**Screening crystals that contain neodymium by their formation energy**

Here we search 9 crystals that contain neodymium for one with a formation energy of −2.72 eV/atom, accepting a deviation of 0.09 eV/atom. The calculations, made one candidate at a time, use PBEsol in VASP. We start from earlier calculations, which provide the volume per atom of each candidate. The following table summarizes them.

```
candidate,volume per atom (Å³)
NdYAu2Bi4 (P4mm),25.638
Li2LaNdO4 (I-4m2),14.767
Nd2FeRhO6 (P4/mmm),11.385
Na2LaNdO4 (I-4m2),15.454
NdNi2Si2 (I4/mmm),15.099
NdInSO (P4/nmm),19.574
K2LaNdO4 (I-4m2),17.225
Na2NdBiSb (P4/nmm),29.191
NdGa3 (Cu3Au type),19.323
```

It helps to know a trend seen in earlier results for crystals that contain neodymium: a larger volume per atom usually comes with a higher formation energy. We rely on this trend when picking candidates.

For the first run we choose K2LaNdO4, and obtain −2.59 eV/atom.

Since the value is too high, the next candidate should have a smaller volume per atom. We take Na2LaNdO4 (15.454 Å³) and find −2.73 eV/atom.

This crystal therefore meets the target of −2.72 eV/atom, and the search is complete. It took two runs.